Among 12 crystals of space group Pmm2 that contain oxygen, one with a minimum direct gap of 3.565 eV is sought, within 0.100 eV. The candidates are calculated one by one with PBEsol in GPAW 26.7.0.

For reference, the table gives the formation energy of all candidates. The numbers are from earlier calculations.

```
candidate   formation energy (eV/atom)
SrCaZr2O6                       -3.310
CaZrTiPbO6                      -2.834
Ca2HfSnO6                       -2.752
HfPbBi2O6                       -1.679
TiPbBi2O6                       -1.650
Sr2ZrSnO6                       -2.826
Zr3GeO8                         -2.981
ZrTiGePbO6                      -2.377
Na2MgGeO4                       -1.868
WSnO5                           -1.786
BaSrTiSnO6                      -2.751
ZrPbBi2O6                       -1.688
```

Earlier results for crystals of space group Pmm2 that contain oxygen show a trend. Those with a higher formation energy mostly have a smaller minimum direct gap. This trend guides the choice of candidates. For Sr2ZrSnO6, the first candidate, the minimum direct gap is 2.983 eV. The last result is too low. A lower formation energy should help, so Zr3GeO8 (-2.981 eV/atom) is calculated. It gives 2.096 eV. Zr3GeO8 did not follow the tendency. Its result is further from the target. The formation energy is not the whole story, and the search goes on. Since the value lies below the target, SrCaZr2O6 follows, with its lower formation energy of -3.310 eV/atom. It yields 3.612 eV. This crystal reaches 3.565 eV within the tolerance. The search stops here.